Here the aim is to adjust the biaxial strain in the (001) plane until the volume per atom of Ta2VMn (P2/m) comes within 0.03 Å³ of 15.49 Å³. Each run is a calculation with MACE-MPA-0 in MACE 0.3.16. The calculations can be carried out only at the following settings: -2, -1, 0, +1 and +2 %.

The first run, at 0 %, gives 15.34 Å³. The current value is too low. From physics we expect the following: stretching a crystal usually gives it more volume. Following this, we continue with +2 % and obtain 15.64 Å³. A linear estimate from the last two runs places the target near +1.0 %. The closest setting we can use is +1 %, and there the result is 15.49 Å³. Since this value is close enough to the target of 15.49 Å³, the search is complete. It took three runs.